At what biaxial strain in the (001) plane does the mean nearest-neighbour distance of BaCu2S2 (I4/mmm) reach 2.542 Å, within 0.001 Å? We answer this with PBEsol calculations in VASP. Only 0, +1, +2 and +3 % can be used as settings for the runs.

The first run, at +2 %, gives 2.550 Å. Stretching a crystal usually moves its atoms apart, as is well established. With the value too high, the search moves to 0 % and obtains 2.534 Å. A straight line through the last two runs reaches the target at about +1.0 %. The nearest available setting is +1 %, which gives 2.542 Å. This is close enough to 2.542 Å, and the search ends after three runs.